The band gap of GaPO4 (P3_121) was calculated with VASP at the LDA level for several values of the pressure, until a value of 4.929 eV was reached within 0.010 eV. The search is limited to the values 0, 4, 8 and 16 GPa, at which calculations can be performed.

At 0 GPa, a value of 4.700 eV was obtained. The first run was performed at an end of the range of settings and fell short of the target. The remaining candidates therefore lay on one side only, and the calculation was repeated with 8 GPa, giving 4.926 eV. This result agrees with the target within the tolerance, so that no further runs were required.